There are 14 candidates, all antimony-doped crystals. The goal is a substitution energy of 4.37 eV, with a tolerance of 0.20 eV. Calculations use PET-OMat-S in UPET, one crystal at a time. Earlier calculations give the distance to the site's neighbours of each candidate:

```
candidate    crystal structure                                                                defect  mean distance to neighbours (Å)
MgHg4S5                    R3m                                            Sb-doped, cell of 30 atoms                            2.658
SrAlSi                   P-6m2                                            Sb-doped, cell of 24 atoms                            2.658
Pt2Ge                    P-62m                                            Sb-doped, cell of 27 atoms                            2.720
In4CuAg3Te8                P-4                                            Sb-doped, cell of 32 atoms                            2.740
SiGe3O8                   Cmmm                                            Sb-doped, cell of 48 atoms                            1.978
Cu2GeSe2S                 Imm2                                            Sb-doped, cell of 30 atoms                            2.670
Ge3Sn                      R3m  Sb-doped, +0.5% biaxial strain in the (0001) plane, cell of 28 atoms                            2.712
Si7Ge                    I-42m                                            Sb-doped, cell of 32 atoms                            2.585
YScSi2O7                    C2                                            Sb-doped, cell of 33 atoms                            1.978
Si4GeSn3                    P2                                            Sb-doped, cell of 32 atoms                            2.726
MoSiC2                    P3m1                                            Sb-doped, cell of 32 atoms                            2.099
S                       P3_121                                            Sb-doped, cell of 27 atoms                            2.442
NaSn2BiO6                   R3                                            Sb-doped, cell of 30 atoms                            2.081
Mg2Zn2Te3Se                 Pm     Sb-doped, +2% biaxial strain in the (001) plane, cell of 32 atoms                            2.699
```

Earlier results for antimony-doped crystals show a trend. Those with a larger distance to the site's neighbours mostly have a lower substitution energy. This guides the choice.

The search starts with Sb-doped Ge3Sn. The result is 0.39 eV. The result falls short of the target. So the search moves to a smaller distance to the site's neighbours, picking Sb-doped NaSn2BiO6 (2.081 Å). The result is 1.17 eV. This undershoots. The search turns to Sb-doped SiGe3O8, whose distance to the site's neighbours is smaller at 1.978 Å. The result is 4.31 eV. This is the crystal sought. The search ends after three runs.